## Finding the biaxial strain in the (001) plane that gives Sc2GeTe2Se2 (I-4m2) a chosen in-plane stress

We look for the biaxial strain in the (001) plane that brings the in-plane stress of Sc2GeTe2Se2 (I-4m2) to −2.363 GPa, allowing a tolerance of 0.200 GPa. The calculations use SevenNet-l3i5 in SevenNet. Since calculations could be done at -1.6, -0.8, +0.8 and +1.6 % only, the question must be answered among these values.

At +0.8 %, the starting point, the result is 0.939 GPa. At present the result is too high. We know that more stretching needs more tensile stress, and this points towards −1.6 %. That setting gives −2.233 GPa. That is close enough to −2.363 GPa, and the search stops after two runs.